### Adjustment of pressure to set the lattice parameter a of SiS2 (I-42d)

Question: at which pressure does the lattice parameter a of SiS2 (I-42d) reach 5.407 Å, within 0.020 Å? The answer is obtained from r2SCAN calculations in the unnamed code. Calculations are available only at 0, 1.5, 3 and 6 GPa.

Run 1: 3 GPa, result 5.283 Å.

It is known that pressure usually shortens the lattice parameters. As the value so far is too low, the search continued with 1.5 GPa. The result was 5.413 Å. This satisfies the tolerance for the target value 5.407 Å, and the search ends after two runs.